## Matching a target formation energy within a set of crystals that contain arsenic

The target is a formation energy of −0.1847 eV/atom ± 0.0100 eV/atom. Among 9 crystals that contain arsenic, candidates are calculated one by one using PBEsol+D3(BJ) (SIESTA). For each candidate, the mean nearest-neighbour distance is available from earlier calculations and is given in the table below.

\begin{tabular}{lr}
\hline
candidate & mean nearest-neighbour distance (Å) \\
\hline
In5As2P3 (I-4m2) & 2.57 \\
Al4GaAs3N2 (I-4m2) & 2.21 \\
AlIn4Sb2As3 (Cm) & 2.60 \\
Al5As2P3 (I-4m2) & 2.39 \\
In6Sb5As (P3m1) & 2.76 \\
AlIn2SbAs2 (Imm2) & 2.59 \\
Ga3As2P (Imm2) & 2.38 \\
Ga3AlAs4 (P-43m) & 2.45 \\
Al5SbAs4 (R3m) & 2.47 \\
\hline
\end{tabular}

Among crystals that contain arsenic, previous calculations indicate that those with a larger mean nearest-neighbour distance mostly have a higher formation energy, which is used to select the next candidate.

The search starts with Ga3As2P: −0.3080 eV/atom. The value falls short of the target. Al5SbAs4, whose mean nearest-neighbour distance is larger at 2.47 Å, is calculated next. It gives −0.2960 eV/atom. The result is too low. Next is a crystal with a larger mean nearest-neighbour distance: AlIn2SbAs2, with 2.59 Å. It gives −0.1289 eV/atom. Assuming a straight line through the last two results, the target lies at a mean nearest-neighbour distance of about 2.55 Å. In5As2P3 (2.57 Å) is closest and yields −0.1436 eV/atom. We find no crystal that meets the criterion. The expected mean nearest-neighbour distance lies between 2.47 Å and 2.57 Å, as inferred from the computed values and the rule used to select candidates. None of the candidates not yet computed has a mean nearest-neighbour distance in that range. The closest computed value, −0.1436 eV/atom, belongs to In5As2P3.